## Finding the biaxial strain in the (010) plane that gives Si7GeSn2 (Cm) a chosen volume per atom

Using GFN1-xTB in tblite, we search for the biaxial strain in the (010) plane that gives Si7GeSn2 (Cm) a volume per atom of 23.82 Å³, within 0.05 Å³. At settings other than -2, -1, 0, +1 and +2 %, no runs could be done.

The first run, at +2 %, gives 24.32 Å³. Up to this point the value was too high. It is known that stretching a crystal usually gives it more volume, so the search moved to 0 % and obtained 23.80 Å³. The result lies close enough to 23.82 Å³ to count as a match, and the search stopped here.